## Finding the shear strain between [110] and [001] at which Si2C3 (I-4m2) reaches a target band gap

The shear strain between [110] and [001] is sought at which the band gap of Si2C3 (I-4m2) reaches 1.177 eV, within 0.004 eV. This is answered by calculations with PBE in Quantum ESPRESSO 7.5. Available settings: 0, +1.8, +3.6 and +5.4 %. No other settings can be run.

A first run at +3.6 % gives 1.126 eV. This is too low. From one run, the direction is not known. So a second run is made at 0 %. It gives 1.178 eV. The tolerance is met, so no further runs are needed.